**Substitution energy as a selection criterion for tungsten-doped crystals that contain cobalt**

Problem: from 8 tungsten-doped crystals that contain cobalt, find a crystal with a substitution energy of 0.44 eV (tolerance 0.09 eV). The substitution energy is computed with PBEsol in the unnamed code for one candidate at a time.

The distance to the site's neighbours of each candidate is known from earlier calculations and is listed below.

| candidate | crystal structure | defect | mean distance to neighbours (Å) |
|---|---|---|---|
| TaCo3 | Cu3Au type | W-doped, cell of 32 atoms | 2.5087 |
| V3Co | Pm-3n | W-doped, cell of 32 atoms | 2.6952 |
| Co | fcc | W-doped, cell of 27 atoms | 2.4949 |
| TaNb2Co3 | P4/mmm | W-doped, cell of 24 atoms | 2.5992 |
| ZrCo2Si2 | I4/mmm | W-doped, cell of 25 atoms | 2.9175 |
| Co3Mo | P6_3/mmc | W-doped, cell of 24 atoms | 2.5184 |
| CoSi | P2_13 | W-doped, cell of 32 atoms | 2.5996 |
| TiCo2NiSi5 | Imm2 | W-doped, cell of 36 atoms | 2.5750 |

Earlier results for tungsten-doped crystals that contain cobalt show that those with a larger distance to the site's neighbours mostly have a higher substitution energy. This guides the choice of candidates.

1. The search begins with W-doped ZrCo2Si2, and the result is 3.24 eV.
2. The value is too high. Moving to a smaller distance to the site's neighbours, we calculate W-doped TaNb2Co3, whose distance to the site's neighbours is 2.5992 Å, and obtain 0.70 eV.
3. Joining the last two results by a straight line gives a distance to the site's neighbours of about 2.5666 Å for the target. Among those left, W-doped TiCo2NiSi5 is closest, at 2.5750 Å, and it gives 1.31 eV.
4. The result for W-doped TiCo2NiSi5 moved away from the target, contrary to the rule of thumb. The distance to the site's neighbours is therefore not all that determines the result. The search continues. Since the value exceeds the target, we turn to a crystal with a smaller distance to the site's neighbours, W-doped Co (2.4949 Å). Its result is 0.46 eV.

The search ends here after four runs: this crystal meets the target.